Setting the basal-plane Drude plasma energy of NbN (NiAs type) by adjustment of pressure

At which pressure does the basal-plane Drude plasma energy of NbN (NiAs type) come to 3.189 eV, within 0.010 eV? Calculations with PBE, performed in VASP, are used to answer this. Calculations are available only at the following settings: 0, 5, 10, 15 and 20 GPa.

An initial run is made at 0 GPa and gives 3.070 eV. With the first run at the limit of the range giving too low a value, the remaining settings all lie on one side of it. Of these, 5 GPa is taken next. The result is 3.134 eV.

Drawing a straight line through the two most recent results gives an estimate of about 9.3 GPa. At 10 GPa, the nearest setting available, the value is 3.189 eV. The result is close enough to the target, and the search stops after three runs.